### Finding the biaxial strain in its plane that gives Mg2Cd2I5Cl3 (single layer) the wanted mean nearest-neighbour distance

Using PBEsol in GPAW, we look for the biaxial strain in its plane at which Mg2Cd2I5Cl3 (single layer) reaches a mean nearest-neighbour distance of 2.7496 Å, allowing 0.0020 Å either way. The available settings are 0, +1, +2 and +4 %, and no others can be run.

Our first run is at +4 %, with a result of 2.7653 Å. Given that stretching a crystal usually moves its atoms apart, and with the last value too high, the search moves on to +2 %. That run gives 2.7501 Å. This falls inside the tolerance, so the search is finished.